We sought, among 13 films that contain scandium, a crystal with a surface energy of 0.941 J/m² to within 0.070 J/m². Candidates were calculated one after another with PET-OMat-S using UPET. The mean nearest-neighbour distance of each candidate, known from earlier calculations, is listed in the following table.

| candidate | crystal structure | film | mean nearest-neighbour distance (Å) |
|---|---|---|---|
| SrScSi4(100) | I-4m2 | 4.2 Å | 2.5372 |
| ScAlN2(11-20) | R3m | 6.5 Å | 1.9036 |
| ScInS3(10-10) | P6_3/mmc | 7.2 Å | 2.4843 |
| ScInS2(11-20) | P6_3/mmc | 5.5 Å | 2.5922 |
| Sc3AlInN5(010) | Imm2 | 6.7 Å | 2.1749 |
| Sc2InN3(100) | C2/m | 14.2 Å | 2.2084 |
| Sc2GeTe2Se2(010) | Imm2 | 8.5 Å | 2.6818 |
| Sc2Ge2Te4Se(010) | Cm | 11.5 Å | 2.7399 |
| ScAuGe(110) | half-Heusler | 8.9 Å | 2.6771 |
| Ba2ScAsC(11-20) | P-6m2 | 6.3 Å | 2.7294 |
| ScTaC2(11-20) | R-3m | 4.8 Å | 2.1724 |
| Sc3In2N5(100) | C2/m | 18.7 Å | 2.2172 |
| Sc2Al3InN6(10-10) | P31m | 14.8 Å | 1.9339 |

The choice of candidates was guided by earlier results for films that contain scandium, in which a larger mean nearest-neighbour distance mostly goes with a lower surface energy. The calculation for ScAlN2(11-20), taken first, gives 1.420 J/m². Since the result is too high, Sc3AlInN5(010), whose mean nearest-neighbour distance is larger at 2.1749 Å, was calculated next, giving 0.935 J/m². The result lies within the tolerance, and this crystal is therefore the one sought.